Which of 8 films with (010) faces has an ionisation energy of 5.26 eV, within 0.08 eV? The ionisation energy is computed one candidate at a time with PBE in GPAW. The band gap of every candidate is already known from previous calculations:

```
candidate         crystal structure                     film  band gap (eV)
ZnSnAsP(010)                     Cc                    4.1 Å            1.0
ZrTiPb2O6(010)                 Amm2                    8.0 Å            2.5
YTaO4(010)                     C2/c                   11.1 Å            3.7
InCuSeS(010)                     Cc                    4.0 Å            1.4
InTlI2(010)                       –  12 Å, Tl at the surface            1.4
ZrHfO4(010)                      Pc                    5.3 Å            3.9
Al3GaAs3P(010)                   Cm                    4.0 Å            2.0
Zn2Hg3Te4Se(010)                 Cm                    4.5 Å            1.6
```

Earlier results for films with (010) faces show that a larger band gap mostly goes with a higher ionisation energy, which guides the choice here.

Starting with YTaO4(010): 7.08 eV. Since the value is too high, the next candidate is Al3GaAs3P(010), whose band gap is smaller (2.0 eV). Result: 5.49 eV. A straight line through the last two results puts the target at a band gap of about 1.8 eV. Closest among those left is Zn2Hg3Te4Se(010) (1.6 eV), which gives 5.28 eV. This crystal fits, so the search stops.